This section searches 11 crystals that contain hafnium for a Debye temperature of 401.1 K, with a tolerance of 8.0 K. Each candidate is calculated in turn with MACE-MPA-0 using MACE. The candidates and their known mean atomic mass are listed in the table below.

```
candidate           mean atomic mass (u)
HfGeO4 (P4/nbm)                    52.52
NaHf2BiO6 (R3)                     68.49
HfTi3VN5 (Cm)                      44.31
HfNiGe (P4/nmm)                   103.27
HfGeSn2O8 (Pmmm)                   51.38
RbHf2InO6 (P4/mmm)                 65.33
Hf2ZnHgO6 (R32)                    71.89
Hf3TiN4 (Pm-3m)                    79.92
HfCrN2 (P4/mmm)                    64.62
Hf5NbN6 (C2/m)                     89.12
Zr2Hf2SeS7 (Cm)                    70.23
```

Within crystals that contain hafnium, earlier results link a higher mean atomic mass to a smaller value of Debye temperature in most cases. The candidates are chosen accordingly. Starting with HfGeO4, the Debye temperature is found to be 470.5 K. Because the result is too high, HfCrN2 is calculated next. Its mean atomic mass of 64.62 u is higher, and it yields 467.9 K. This result is too high, so the next candidate has a higher mean atomic mass: Hf2ZnHgO6, with 71.89 u. It gives 404.7 K. This crystal matches the target 401.1 K, so the search stops here after three runs.